Finding the biaxial strain in the (100) plane at which NiPtSiGe (Pm) reaches a given volume per atom

The question is at which biaxial strain in the (100) plane the volume per atom of NiPtSiGe (Pm) reaches 14.613 Å³, within 0.020 Å³. I answered it with PET-OMat-S calculations in UPET. The available settings for runs are 0, +1, +2 and +3 %, and no others.

Starting at 0 % gives 14.495 Å³. The value so far is too low. Since stretching a crystal usually gives it more volume, the next run was +2 %, which gave 14.764 Å³. Drawing a straight line through the last two results puts the target near +0.9 %. I ran the nearest setting, +1 %, and got 14.623 Å³. This lies within the tolerance of the target, which ends the search.